GaAs (zinc blende), volume per atom. Want 22.750 Å³, within 0.010 Å³. Will scan share of Ga replaced by Al. PBEsol calculations in VASP. We can compute at 0, 25, 50, 75 and 100 % and at no other settings.

First run at 0 %: 22.674 Å³. Too low at the first run, which sat at the edge of the settings. So we can only go one way. The next run uses 50 %. Result: 22.816 Å³. By a straight line through the last two points, the target lies at about 27 %. The run at 25 %, the closest setting available, gives 22.750 Å³. 22.750 Å³ at 25 %. Close enough to 22.750 Å³. Search finished after three runs.